The biaxial strain in the (10-10) plane at which InAlN2 (P3m1) attains a mean nearest-neighbour distance of 1.944 Å, within 0.001 Å, is sought through calculations with CHGNet 0.3.0 in the chgnet package. Values exist only at -3.6, -2.4, -1.2 and 0 %, with no intermediate settings.

The search starts at 0 %, with 1.969 Å. The value so far is too high. Since stretching a crystal usually moves its atoms apart, the next run uses −2.4 %, which gives 1.952 Å.

A straight line through the last two runs reaches the target at about −3.5 %, and the nearest available setting, −3.6 %, gives 1.944 Å. The target is reached at −3.6 %, with 1.944 Å, after three runs.